Which of 11 crystals of space group C2/m that contain phosphorus has a Young's modulus of 201.0 GPa, within 6.0 GPa? The Young's modulus is calculated with MACE-MPA-0 in MACE, one candidate at a time. The mean nearest-neighbour distance of the candidates, from earlier calculations, is as follows.

```
candidate  mean nearest-neighbour distance (Å)
Ta2As3P                                  2.587
TaNb3P4                                  2.456
Ta3Nb4P7                                 2.471
LaYRu4P4                                 2.512
Bi4PBrO4                                 2.412
TaAsP                                    2.488
In4PIO4                                  2.287
Sb4PClO4                                 2.271
Ta2Nb5P7                                 2.499
MoP2                                     2.411
Y4PIO4                                   2.392
```

For crystals of space group C2/m that contain phosphorus, earlier results show that mean nearest-neighbour distance and Young's modulus mostly rise together: a larger mean nearest-neighbour distance usually means a higher Young's modulus. The choice follows from this. Our first choice is Sb4PClO4, and its Young's modulus is 35.5 GPa. The result is below the target. We therefore turn to a crystal with a larger mean nearest-neighbour distance, namely Ta2Nb5P7 (2.499 Å), and obtain 177.8 GPa. A linear estimate based on the last two results points to a mean nearest-neighbour distance of about 2.536 Å. We take LaYRu4P4, whose mean nearest-neighbour distance of 2.512 Å is closest among those left, and get 181.2 GPa. This is too low, so the next candidate should have a larger mean nearest-neighbour distance: Ta2As3P, with 2.587 Å. It gives 197.2 GPa. No further crystals need to be checked, since this one is within the tolerance of the target.